Finding the biaxial strain in the (001) plane that gives Pd4Se (P-42_1c) a chosen in-plane stress

For Pd4Se (P-42_1c), we look for the biaxial strain in the (001) plane at which the in-plane stress equals 0.7 GPa within 0.1 GPa. Each run uses PBEsol in CP2K. Our calculations admit no settings other than -1, -0.5, +0.5 and +1 %.

The first run, at +1 %, gives 1.4 GPa. The value so far is too high. Since more stretching needs more tensile stress, the next run moves to +0.5 %, which gives 0.7 GPa. The value falls within the tolerance, which concludes the search.